The search is among 10 crystals that contain bismuth. The target is a mean nearest-neighbour distance of 2.8317 Å, within 0.0200 Å. Calculations are made singly, with PET-OMat-S in UPET. The mean atomic mass of each candidate is available beforehand. It is shown here.

```
candidate,structure,mean atomic mass (u)
Cu3Bi,Pmmn,100
VBiSe4,Cm,96
InAuPdBi,F-43m,157
Al3In2Bi5,R3m,136
Al4In4Bi4AsP3,Imm2,98
BiSbN2Cl2,Cmmm,72
BaSrHf2Pt4Bi4,R3m,183
K2BiSbS4,C2/m,67
Cr2BiAsO6,R3,48
Al2In2Bi2AsP,Cmm2,101
```

It has been found for crystals that contain bismuth that, where the mean atomic mass is higher, the mean nearest-neighbour distance is mostly larger as well. This guides the search.

First, Cr2BiAsO6 is calculated. The result is 1.9925 Å. The result is too low. A higher mean atomic mass is therefore sought. InAuPdBi is chosen (157 u), and it gives 3.0577 Å. A linear estimate points to a mean atomic mass of about 134 u. Among the remaining crystals, Al3In2Bi5 is closest (136 u). For it, 2.8255 Å is found. This crystal is accordingly the one looked for, and no further crystals are examined.